**Selection by net spin moment per atom among crystals that contain manganese**

This section searches 14 crystals that contain manganese for one whose net spin moment per atom is 1.277 μB, within 0.060 μB. Each candidate is calculated separately with PW91 in GPAW. The structures used here had been relaxed previously with a separate method, PBEsol.

The density of states near the Fermi level of each candidate, known from earlier calculations, is listed in the following table.

| candidate | DOS within 0.2 eV of the Fermi level (states/eV per atom) |
|---|---|
| MnW (Cmmm) | 0.87 |
| MnFePdSi (F-43m) | 0.42 |
| La2MnNiS6 (Fm-3m) | 0.32 |
| MnZnCd2O4 (P3m1) | 0.09 |
| MnCrO4 (Cmmm) | 0.32 |
| Mn6GeSnC2 (P4/mmm) | 0.72 |
| Mn2Co3Au3 (P-4m2) | 0.77 |
| NbMn2FeO6 (R3) | 0.41 |
| MnWO4 (Cmmm) | 0.34 |
| Mn2Au3Ir3 (P-4m2) | 0.85 |
| MnFeNi3Pd3 (Amm2) | 0.67 |
| MnFePt (P3m1) | 1.01 |
| Mn2Cu3 (C2/m) | 0.74 |
| MnFe3 (P4/mmm) | 1.00 |

The choice was guided by a trend found in earlier results for crystals that contain manganese: where the density of states near the Fermi level is higher, the net spin moment per atom is mostly larger as well.

Starting with MnWO4, the calculated value is 0.700 μB. Since the result is too low, MnFeNi3Pd3 is chosen next for its higher density of states near the Fermi level of 0.67 states/eV per atom. Its calculated value is 1.180 μB. By a straight line through the last two points, the target corresponds to a density of states near the Fermi level of about 0.74 states/eV per atom. Mn2Cu3, with 0.74 states/eV per atom, is the closest of the remaining crystals and gives 1.268 μB. Its value lies within the tolerance, and it is thus the crystal sought.